We wish to know the pressure at which the mean nearest-neighbour distance of SrZr3O6 (R32) comes to 2.082 Å, give or take 0.001 Å. Calculations with PBEsol, carried out in VASP, will settle the question. The settings at which a run can be made are 0, 5, 10 and 15 GPa, and none besides.

The first run, at 0 GPa, gives 2.101 Å.

As the current value is too high and pressure usually brings the atoms closer together, the search moves to 10 GPa. This gives 2.081 Å. This lies within the tolerance, so we are finished after two runs.